Looking for the strain along [100] under uniaxial stress that gives WAs2 (C2/m) a density of 10.56 g/cm³ (within 0.01 g/cm³). Using PET-OMat-S in UPET. We can compute at -1.5, 0, +1.5 and +3 % and at no other settings.

Initial setting 0 %. Got 10.63 g/cm³. The result is too high. From physics, stretching a crystal usually lowers its density. So the search goes to +3 %. It gives 10.49 g/cm³.

From a straight line through the last two results: about +1.5 %. Nearest setting, +1.5 %, gives 10.56 g/cm³. This meets the target of 10.56 g/cm³. Done after three runs.